## Finding the thickness of a film with (11-20) faces that gives CaClF (P6_3/mmc) a chosen electron affinity

For CaClF (P6_3/mmc), we look for the thickness of a film with (11-20) faces that gives an electron affinity of 1.034 eV, to within 0.060 eV. Each run is an r2SCAN calculation in VASP. We can carry out runs at 3.9, 5.9, 7.9 and 9.8 Å and at no other settings.

Starting at 5.9 Å, we find 1.218 eV.

We are above the target, and one run cannot show the way. A second run, at 3.9 Å, gives 2.214 eV.

That step moved us away from the target. We therefore try 7.9 Å, on the other side, and obtain 1.182 eV.

We moved in the right direction, but too little. The next run, further on at 9.8 Å, gives 1.030 eV.

This result lies within the tolerance, which completes the search.